We need the share of Al replaced by Ga that brings the lattice parameter b of AlCdSbTe (R3m) to 4.4556 Å, within 0.0006 Å. Runs are made with PET-MAD-S 1.6 in UPET 0.3.1. The run grid is fixed at 0, 33.3, 66.7 and 100 %. Points between these settings cannot be run.

Start at 0 %. Result: 4.4661 Å. Run one was made at an extreme setting and came out too high. That leaves settings on one side only. 66.7 % is next, with a result of 4.4568 Å. Still short of the target. We continue in the same direction to 100 % and get 4.4540 Å. No setting meets the tolerance. The target 4.4556 Å lies between the results for 66.7 % and 100 %, two neighbouring settings. Neither is close enough. The nearest is 66.7 %, with 4.4568 Å. A straight line between the two results reaches the target at about 81 %.

Run log, in chronological order:

| share replaced (%) | b (Å) |
|---|---|
| 0 | 4.4661 |
| 66.7 | 4.4568 |
| 100 | 4.4540 |